r2SCAN+rVV10 calculations in the unnamed code locate the strain along [0001] under uniaxial stress that gives GeBi2Te4 (R-3m) a volume per atom of 32.23 Å³, within 0.01 Å³. The available runs cover -1.5, -1, -0.5 and 0 % and no settings in between.

We start at 0 % and obtain 32.50 Å³. The current result is too high, and stretching a crystal usually gives it more volume. The search therefore tries −0.5 % next and obtains 32.40 Å³.

A straight line through the last two runs reaches the target at about −1.35 %. The nearest available setting is −1.5 %, which gives 32.23 Å³. This lies within the tolerance around the target of 32.23 Å³, so the search stops after three runs.